Here is a search problem. Which of these 13 crystals that contain aluminium has a minimum direct gap of 1.945 eV to within 0.200 eV? We answer it with FLEUR at the PW91 level, one candidate after another. Keep in mind that the geometries come from an earlier relaxation with LDA.

The table below gives the mean atomic mass of each candidate, which is known beforehand.

| candidate | structure | mean atomic mass (u) |
|---|---|---|
| LiAlO2 | R-3m | 16.48 |
| AlN | wurtzite | 20.49 |
| ZnAlGaS4 | I-4 | 41.48 |
| AlAgO2 | R-3m | 41.71 |
| NaAlO2 | R-3m | 20.49 |
| ZnAlBiS4 | I-4 | 61.37 |
| Al3InN4 | Cmmm | 31.47 |
| AlP | zinc blende | 28.98 |
| YScAlN3 | Imm2 | 33.81 |
| Al2AsP | P-4m2 | 39.96 |
| AlSb | zinc blende | 74.37 |
| Al3AsP2 | P3m1 | 36.30 |
| Sc3AlN4 | Cmmm | 27.23 |

This trend holds for crystals that contain aluminium in earlier results: a higher mean atomic mass mostly comes with a smaller minimum direct gap. It helps us decide which candidate to try.

Starting with AlN, we get 4.375 eV.

That's above the target. Next is AlAgO2, whose mean atomic mass is higher at 41.71 u, and it gives 2.251 eV.

Since the result exceeds the target, the next candidate has a higher mean atomic mass. This is ZnAlBiS4 (61.37 u), which gives 1.904 eV.

This crystal meets the target, and we have found it after three runs.